At which strain along [010] under uniaxial stress does the minimum direct gap of RbTaO3 (C2/m) reach 5.400 eV, within 0.008 eV? Calculations with HSE06@PBE in GPAW answer this. The crystal structures had been relaxed with PBEsol before these calculations. Runs can be made at 0, +1.2, +2.4 and +3.6 % only.

A first calculation at 0 % yields 5.501 eV.

A result that is too high at an extreme setting leaves settings on one side only. The search therefore continued with +2.4 %. This run gave 5.401 eV. This is within the tolerance, and the search ended.